To find which of 13 crystals of three elements reaches an effective electron mass of 0.36 mₑ within 0.02 mₑ, we ran BLYP calculations in SIESTA 5.4.2, one candidate at a time.

Values of band gap for all candidates were available from earlier calculations:

| candidate | band gap (eV) |
|---|---|
| ZrGeO4 (P-4m2) | 0.53 |
| TiSiO4 (F-43m) | 3.93 |
| Al4AsP3 (R3m) | 1.70 |
| Li2AgCl3 (C2/m) | 3.08 |
| TaAgO3 (cubic perovskite) | 1.81 |
| Li2AgBr3 (C2/m) | 2.64 |
| NaTaO3 (P4/mbm) | 2.16 |
| LiTaO3 (P4/mbm) | 2.25 |
| Mg2SeS (P3m1) | 2.79 |
| SiGeO4 (P2_1) | 3.49 |
| Li2AgH3 (C2/m) | 1.27 |
| La2PbO4 (Cmcm) | 2.73 |
| SrZrO3 (I4/mcm) | 3.53 |

Among crystals of three elements, a larger band gap had mostly gone with a larger effective electron mass in earlier results, and we chose candidates accordingly.

For La2PbO4, the first candidate, the result was 0.66 mₑ.

This was too high, so a crystal with a smaller band gap came next: LiTaO3, whose band gap is 2.25 eV. It gave 0.45 mₑ.

Joining the last two results by a straight line gave a band gap of about 2.04 eV. We took NaTaO3, the nearest remaining candidate at 2.16 eV, and got 0.43 mₑ.

Too high. The next candidate, TaAgO3, had a smaller band gap of 1.81 eV and came out at 0.35 mₑ.

This crystal met 0.36 mₑ, which ended the search after four runs.